Searching crystals that contain selenium for a wanted density

We have 11 crystals that contain selenium. We want one with a density of 5.0 g/cm³, give or take 0.2 g/cm³. Each candidate is calculated separately with r2SCAN in VASP.

We do know the mean atomic mass of every candidate. The table lists it:

| candidate | mean atomic mass (u) |
|---|---|
| ZnHgSeS (P3m1) | 94.25 |
| PdAsSe (P2_13) | 86.77 |
| AlGaTeSeS (Cc) | 67.07 |
| MgZnCd2Se4 (P1) | 78.80 |
| Ga2CuAuSe4 (I-4) | 89.48 |
| Zn2AlAgSe4 (I-42m) | 72.69 |
| Hg2SeS (P4/mmm) | 128.05 |
| Mg4Se3S (Pm-3m) | 45.77 |
| InAuSe2 (I4/mcm) | 117.43 |
| Al4SeCN2 (I-42m) | 28.37 |
| Mg3SeS2 (Cm) | 36.00 |

Here is a rule of thumb for crystals that contain selenium. When the mean atomic mass is higher, the density is mostly higher, too. Earlier results support this, and we use it to choose.

The search begins with Mg4Se3S. Its density is 3.9 g/cm³.

The result is too low, so the next mean atomic mass should be higher. AlGaTeSeS has 67.07 u. It gives 4.1 g/cm³.

Too low. We move to MgZnCd2Se4, whose mean atomic mass is higher at 78.80 u. That gives 4.9 g/cm³.

This is close enough. MgZnCd2Se4 comes out at 4.9 g/cm³. In total we needed three runs.